The lattice parameter c of TaPtSe4 (P2/m) as a function of pressure

We determine the pressure at which the lattice parameter c of TaPtSe4 (P2/m) reaches 6.2543 Å, within 0.0020 Å, using r2SCAN+D3(BJ) calculations in VASP. Calculations are available only at 0, 0.5, 1 and 2 GPa.

Starting at 0 GPa, we obtain 6.2758 Å. The value so far is too high. Since pressure usually shortens the lattice parameters, the next run used 0.5 GPa, which gave 6.2648 Å. The linear estimate from the last two runs places the target near 0.98 GPa. We run at 1 GPa, the closest available setting, and obtain 6.2543 Å. This result lies within the tolerance, which ends the search after three runs.